Which of 9 crystals that contain magnesium has a minimum direct gap of 1.91 eV, to within 0.08 eV? To answer this, the minimum direct gap is calculated for one candidate at a time, with revPBE in ABINIT 10.8.3. The calculations use structures that had previously been relaxed with PBE.

The mean atomic mass is already known for every candidate and is listed in the table below.

\begin{tabular}{lr}
\hline
candidate & mean atomic mass (u) \\
\hline
MgCO3 (R-3c) & 17 \\
MgZnO2 (Cmmm) & 30 \\
MgTe2 (Pa-3) & 93 \\
Mg2GeSnO6 (R3) & 34 \\
Mg3CdO4 (Cm) & 31 \\
MgZnSeS (R3m) & 50 \\
Mg3Zn2O5 (R-3m) & 28 \\
Mg3Zn2CdSe6 (P3m1) & 66 \\
MgZn3O4 (Pmm2) & 36 \\
\hline
\end{tabular}

Within crystals that contain magnesium, earlier calculations suggest that a higher mean atomic mass usually comes with a smaller minimum direct gap. That tendency guides which candidate is tried next. First, Mg3Zn2CdSe6 is calculated, giving 1.34 eV. Since the value falls short of the target, the next candidate should have a lower mean atomic mass. This is MgZnSeS, at 50 u, which yields 1.96 eV. The result fits the target, so this is the crystal in question. In all, two runs were made.